Searching crystals that contain lead for a target mean nearest-neighbour distance

We look for a crystal with a mean nearest-neighbour distance of 3.0006 Å, give or take 0.0400 Å, among 12 crystals that contain lead. Each candidate is calculated in turn with PBEsol in the unnamed code. Below are the candidates together with their known mean atomic mass.

| candidate | mean atomic mass (u) |
|---|---|
| Si3Ge5Pb2 (C2) | 86.18 |
| In2SnPb (I-42d) | 138.89 |
| Pb5Te2Se2S (R3m) | 148.12 |
| Pb2TeSe (Pmc2_1) | 155.24 |
| Si4Ge3Sn3PbC5 (Pm) | 59.60 |
| Sc2SnPbO6 (P4/mmm) | 51.18 |
| BaMn2Pb2 (I4/mmm) | 132.32 |
| ZnPbF4 (Cmc2_1) | 58.10 |
| TaPb2BiO6 (Pmm2) | 90.03 |
| Ge4Pb (I-4m2) | 99.54 |
| SiGe4SnPb2 (I-4) | 106.46 |
| Sr3Cu2PbO6 (Cm) | 57.76 |

To choose among the candidates, we relied on a trend seen in earlier results for crystals that contain lead: a higher mean atomic mass mostly comes with a larger mean nearest-neighbour distance. We start with ZnPbF4, which gives 2.0832 Å. The last result falls short, so we go to In2SnPb, where the mean atomic mass is higher (138.89 u). The calculation gives 3.0155 Å. This crystal is the one the search was after. Finding it took two runs in total.